This search seeks the biaxial strain in the (110) plane at which the in-plane stress of ZrW2 (cubic Laves) equals 2.5 GPa within 0.3 GPa, computed with PBEsol in the unnamed code. Calculations are available only at -1, -0.5, +0.5 and +1 %.

The run at +0.5 % returns 1.8 GPa.

The current value is too low, and more stretching needs more tensile stress. The search therefore moves to +1 %, with 3.5 GPa.

The neighbouring settings +0.5 % and +1 % bracket the target of 2.5 GPa, but neither result is within tolerance. The closest is +0.5 %, with 1.8 GPa. Linear interpolation between the two reaches the target at about +0.71 %.